For WSnO5 (I4mm), I searched for the pressure that gives a mean nearest-neighbour distance of 1.811 Å within 0.002 Å, using calculations with PBEsol in the unnamed code. Runs were possible only at 0, 5, 10, 15 and 20 GPa, so I had to choose from these values.

The first calculation was at 0 GPa, and the result was 1.854 Å. Because pressure usually brings the atoms closer together, and my value was too high, I tried 5 GPa next and obtained 1.838 Å.

A linear estimate from the last two runs put the target at about 13.4 GPa. I could not use that value exactly, so I ran 15 GPa instead and obtained 1.812 Å. Since this lies within the tolerance, I took it as the final result and stopped.